Finding the pressure for a target volume per atom in VMnAsP (P3m1)

The goal is a volume per atom of 13.366 Å³ for VMnAsP (P3m1), within 0.030 Å³. The setting varied is the pressure. Calculations use PBEsol in GPAW. Only the settings 0, 1.5, 3, 4.5 and 6 GPa are available for runs.

The first run is at 3 GPa. It gives 13.246 Å³. The value so far is too low. Since pressure lowers the volume per atom, the next setting is taken from the side this points to. That setting is 1.5 GPa. It gives 13.381 Å³. This value lies within the tolerance. The search is complete after two runs. From the runs, the setting for exactly 13.366 Å³ is estimated at about 1.67 GPa by interpolation.